The task is to identify, from 8 crystals with the half-Heusler structure, a crystal whose shear modulus equals 17 GPa within 3 GPa. I proceed candidate by candidate, calculating the shear modulus with LDA in ABINIT 10.8.3. From earlier calculations, the volume per atom of each candidate is already known. I list these values in the following table.

\begin{tabular}{lr}
\hline
candidate & volume per atom (Å³) \\
\hline
LiZnAs & 16.21 \\
LiAgS & 16.44 \\
ZrCoAs & 15.61 \\
LiZnP & 14.61 \\
LiZnN & 9.12 \\
NbFeBi & 17.70 \\
LiCdBi & 25.15 \\
ZrCoP & 14.62 \\
\hline
\end{tabular}

To choose among the candidates, I rely on a trend seen in earlier results for crystals with the half-Heusler structure: where the volume per atom is larger, the shear modulus is mostly lower.

The first candidate is ZrCoAs, with a shear modulus of 93 GPa.

The result is above the target. Moving to a larger volume per atom, I took NbFeBi, at 17.70 Å³, which gives 64 GPa.

Too high. The next choice is therefore LiCdBi, with a larger volume per atom of 25.15 Å³. Its result is 19 GPa.

With this, I have found the crystal sought. The search took three runs.